We want to find the share of Ir replaced by Ru at which Ir (fcc) has a transverse speed of sound of 3.718 km/s, within 0.040 km/s. To find it, we use calculations with PBEsol, carried out in VASP 6.6.1. Calculations are available only at the following settings: 0, 25, 50, 75 and 100 %.

We start at 0 % and obtain 3.275 km/s. Since the first run already sat at one end of the range of settings and its value was too low, the remaining candidates all lie on one side of it. Of these, 50 % comes next, and it gives 3.742 km/s. This lies close enough to the target, and we stop here.